## Screening point defects in crystals that contain bismuth by defect formation energy

Among 11 point defects in crystals that contain bismuth, we look for one with a defect formation energy of 1.811 eV, to within 0.070 eV. Candidates are calculated one after another with rev-vdW-DF2 in Quantum ESPRESSO. Earlier calculations give the maximum shift of a host atom of each candidate:

```
candidate,crystal structure,defect,max. shift of a host atom (Å)
BiSb3Te3Se3,R3m,"Sb vacancy (site 3 of 3), cell of 29 atoms",0.2
Bi3TeSe2,P3m1,"Se-on-Bi antisite (site 6 of 6), cell of 36 atoms",0.1
GeBi2Te2Se2,R3m,"Se-on-Bi antisite (site 1 of 2), cell of 28 atoms",0.2
GeBi4Te7,P-3m1,"Ge-on-Bi antisite (site 2 of 2), cell of 36 atoms",0.2
BiSCl,Pnma,"Ar interstitial, cell of 25 atoms",0.7
GeBiSbSe4,R3m,"Se-on-Sb antisite, cell of 28 atoms",0.2
Ge2Bi2Te5,P-3m1,"Te vacancy (next to 6 Ge), cell of 35 atoms",0.2
GeBiSbTe4,R3m,"Te-on-Sb antisite, cell of 28 atoms",0.1
GeBi2Sb2Te7,P3m1,"Sb-on-Bi antisite (site 2 of 2), cell of 36 atoms",0.1
GeBiSb3Te7,P3m1,"Sb-on-Te antisite (site 7 of 7), cell of 36 atoms",0.1
GeBi3SbTe7,P3m1,"Te vacancy (site 3 of 7), cell of 35 atoms",0.2
```

Earlier results for point defects in crystals that contain bismuth show that those with a larger maximum shift of a host atom mostly have a higher defect formation energy. This guides the choice of the next candidate.

1. For the first candidate, the Sb-on-Bi antisite in GeBi2Sb2Te7, the result is 0.242 eV.
2. The result is too low. With a larger maximum shift of a host atom of 0.7 Å, the Ar interstitial in BiSCl is next and gives 1.789 eV.

The match is within the tolerance, so the search over crystals is complete.